Calculations with r2SCAN in VASP are used to identify the pressure that brings the lattice parameter b of TiAl2CoNi2 (Amm2) to 3.992 Å, within 0.004 Å. Results can be obtained at 0, 4, 8 and 12 GPa, and at no other settings.

The starting point is 0 GPa, which gives 4.049 Å. The result so far is too high. The relation that pressure usually shortens the lattice parameters determines the side on which the search continues, and the calculation at 4 GPa yields 4.025 Å.

Drawing a straight line through the two most recent runs gives an estimate of about 9.5 GPa. Of the available settings, 8 GPa lies nearest, and the run there gives 4.003 Å. Since the previous change was in the right direction but too small, the setting is advanced to 12 GPa, where the result is 3.982 Å. The target of 3.992 Å is bracketed by the results for 8 GPa and 12 GPa, which are neighbours among the available settings, and neither is within the tolerance. The setting 12 GPa comes nearest, with 3.982 Å, and a straight-line interpolation suggests that the target corresponds to about 10.1 GPa.